Calculations with MACE-MPA-0 in MACE 0.3.16 were used to establish the pressure at which KTcO4 (I4_1/a) attained a density of 3.99 g/cm³, with a tolerance of 0.05 g/cm³. The grid of settings comprised 0, 3, 6, 9 and 12 GPa only.

The first run, at 6 GPa, gave 3.62 g/cm³. Because pressure raises the density, and the result up to that point was too low, 12 GPa was chosen next. It gave 4.00 g/cm³.

This lay close enough to the target of 3.99 g/cm³, and the search stopped after two runs. Between the runs, interpolation gave about 11.84 GPa as the setting for exactly 3.99 g/cm³.